**MgCdSn2P4 (I-4): reaching a target band gap by varying the biaxial strain in the (001) plane**

Our aim is a band gap of 0.77 eV for MgCdSn2P4 (I-4), within 0.02 eV, by choosing the biaxial strain in the (001) plane. We find the right setting through PBEsol calculations done with SIESTA 5.4.2. The settings open to us are limited to 0, +1, +2 and +3 %, so only these can be considered.

We start with 0 % and obtain 0.98 eV. Too high at the first, end-of-range setting. That leaves settings on one side only. The next, +2 %, gives 0.82 eV. A linear estimate from the last two runs points to about +2.6 %. The nearest setting we can use is +3 %, and it gives 0.74 eV. The search ends without a matching setting. The settings +2 % and +3 % are neighbours, and the target of 0.77 eV lies between their results, but neither result falls within the tolerance. The closer of the two is +3 %, with 0.74 eV. A straight line between the two results would reach the target at about +2.6 %.